**How to screen crystals that contain oxygen for a target elastic constant C33**

Using MACE-MPA-0 in MACE, we will calculate the elastic constant C33 of 10 crystals that contain oxygen one by one until we find one at 136 GPa, allowing a deviation of 10 GPa. Earlier calculations give the formation energy of each candidate, listed in the table below.

```
candidate    structure  formation energy (eV/atom)
Cs2K3AgTeO2      P-4m2                       −1.03
Ba3AlO5         I4/mcm                       −2.72
NbSi2BiO8        I-4m2                       −2.44
Sr2Hf3PbO9      P4/mmm                       −3.25
LaTaSi2O8        I-4m2                       −3.02
BaSrNbO4          I4mm                       −2.85
Sc2ZnO4            R3m                       −3.03
Li2NbCuO4        P-6m2                       −1.79
Ca2LiGaO4       P4/mmm                       −2.26
Ba4Sn5PbO15     P4/mmm                       −2.16
```

Since earlier results for crystals that contain oxygen show that a higher formation energy mostly comes with a lower elastic constant C33, the formation energy gives us a hint about where to look.

First on the list is Sr2Hf3PbO9, which gives an elastic constant C33 of 323 GPa.

That is too high, so next is a crystal with a higher formation energy: Ca2LiGaO4, at −2.26 eV/atom. It gives 138 GPa.

This crystal matches the target, which ends the search after two runs.